To find an ionisation energy of 4.4 eV, within 0.1 eV, among 12 films that contain selenium, we calculate the ionisation energy of single candidates in turn, with PBEsol in GPAW. The crystal structures used here had been relaxed beforehand with r2SCAN.

Below is the band gap of each candidate, taken from earlier calculations.

```
candidate         crystal structure    film  band gap (eV)
Mg5Te3Se2(100)                 C2/m   4.6 Å          1.258
Cd4TeSeS2(010)                   Cm   4.3 Å          2.443
MgCd5SeS5(10-10)               P31m   6.2 Å          2.155
Cd3TeSe2(10-10)              P6_3mc  11.4 Å          0.915
Cd2TeSe(11-20)                 P3m1   6.7 Å          1.728
Pb2SeS(110)                  P4/mmm   9.0 Å          0.735
CdSeO4(100)                  Pmn2_1   9.9 Å          2.098
Mg4Se3S(11-20)                P-6m2   6.7 Å          2.289
Pb3Se2S(010)                   Immm  12.1 Å          1.124
GeSnTeSe(11-20)                 R3m   4.2 Å          0.924
Hg2SeS(11-20)                  P3m1   8.5 Å          0.856
BeCd4Te3Se2(010)                 Cm   6.5 Å          1.689
```

For films that contain selenium, earlier results suggest that band gap and ionisation energy mostly rise together. A candidate with a larger band gap is therefore likely to have a higher ionisation energy, and we choose accordingly.

The first candidate is GeSnTeSe(11-20), and its ionisation energy comes out as 4.7 eV. Since we are above the target, we choose a crystal with a smaller band gap. Hg2SeS(11-20), at 0.856 eV, gives 5.5 eV. Contrary to the rule of thumb, Hg2SeS(11-20) took us further from the target. The band gap is evidently not the only factor, so we carry on. Since we are above the target, we choose a crystal with a smaller band gap. Pb2SeS(110), at 0.735 eV, gives 4.4 eV. This is the crystal we were looking for, and the search ends here after three runs.